Searching tantalum-doped crystals for a target substitution energy

We seek, among 13 tantalum-doped crystals, a crystal whose substitution energy equals 4.5 eV to within 0.1 eV, calculating the substitution energy of each candidate in turn with UPET using PET-MAD-S 1.6. Previous calculations have established the change in volume per atom for each candidate, and the table that follows gathers these results.

\begin{tabular}{lrrr}
\hline
candidate & crystal structure & defect & change in volume (\%) \\
\hline
ScNbIr6B & F-43m & Ta-doped, cell of 36 atoms & -0.041 \\
Hf4TiC2N3 & R3m & Ta-doped, cell of 30 atoms & -0.918 \\
WMoN2 & P6\_3/mmc & Ta-doped, cell of 32 atoms & 0.507 \\
NbAl10W & P312 & Ta-doped, cell of 48 atoms & -0.047 \\
HfTiSi4 & P2/c & Ta-doped, cell of 24 atoms & 0.113 \\
W3MoO12 & P4 & Ta-doped, cell of 32 atoms & 0.817 \\
Ti2NbN3 & I4/mmm & Ta-doped, cell of 30 atoms & 0.049 \\
ZrHfTi2N4 & I4/mmm & Ta-doped, cell of 32 atoms & -0.734 \\
MoSi2 & P6\_222 & Ta-doped, cell of 27 atoms & 0.790 \\
ZrVN2 & P-3m1 & Ta-doped, −4.5\% biaxial strain in the (0001) plane, cell of 36 atoms & -0.225 \\
WMo2 & CdI2 type & Ta-doped, cell of 27 atoms & 0.334 \\
La2Bi & I4/mmm & Ta-doped, cell of 30 atoms & -3.055 \\
NbRu3 & Cu3Au type & Ta-doped, cell of 32 atoms & 0.010 \\
\hline
\end{tabular}

Earlier results for tantalum-doped crystals show that those with a larger change in volume per atom mostly have a lower substitution energy, and this trend guided the choice of candidates.

The first candidate is Ta-doped MoSi2, whose substitution energy comes out as 0.3 eV. As the result falls short of the target, the search turns to a crystal with a smaller change in volume per atom, namely Ta-doped La2Bi (-3.055 %), and obtains 4.5 eV. The crystal thus satisfies the requirement, and the search concluded after two runs.